We searched 10 crystals that contain carbon for a shear modulus of 87 GPa within 6 GPa, running WC in SIESTA 5.4.2 on one candidate at a time.

Values of volume per atom for all candidates were already available from earlier calculations:

| candidate | volume per atom (Å³) |
|---|---|
| TiC (rock salt) | 10.0 |
| SiC (wurtzite) | 10.5 |
| GePb2C (R3m) | 25.6 |
| SiC (P6_3mc) | 10.5 |
| ZrTaC2 (P4/mmm) | 11.8 |
| SiC7 (P-43m) | 7.0 |
| Hf2CN (P4/mmm) | 11.9 |
| NbC (rock salt) | 11.1 |
| SnC (zinc blende) | 16.4 |
| CaAl2C2 (P2/m) | 14.6 |

Earlier results for crystals that contain carbon showed that those with a larger volume per atom mostly had a lower shear modulus, and this guided the choice.

The search began with NbC, at 213 GPa. To bring the value down, we picked SnC, with a larger volume per atom of 16.4 Å³, and obtained 84 GPa. This was the crystal being looked for, and the search ended there.